Crystals that contain iridium with a chosen mean nearest-neighbour distance

Target: a mean nearest-neighbour distance of 2.66 Å, within 0.01 Å. Candidates: 8 crystals that contain iridium. Method: LAK in VASP, one calculation at a time.

For each candidate the mean atomic mass is available in advance:

```
candidate	structure	mean atomic mass (u)
PtIr	R-3m	194
TiCo3Ir3Mo	P-4m2	112
Ti3Ir	Pm-3n	84
IrSi	P2_13	110
Cu3Ir	P6_3/mmc	96
IrRuSiGe	P4mm	99
CuIr	R-3m	128
PdPtIr2Si4	Pm	100
```

For crystals that contain iridium, a higher mean atomic mass mostly goes with a larger mean nearest-neighbour distance. We use this to pick the next candidate. For PtIr, the first candidate, the calculation gives 2.77 Å. Since the result is too high, the next candidate has a lower mean atomic mass. This is CuIr, with 128 u. Its result: 2.66 Å. CuIr gives 2.66 Å. This meets the target of 2.66 Å. The search took two runs.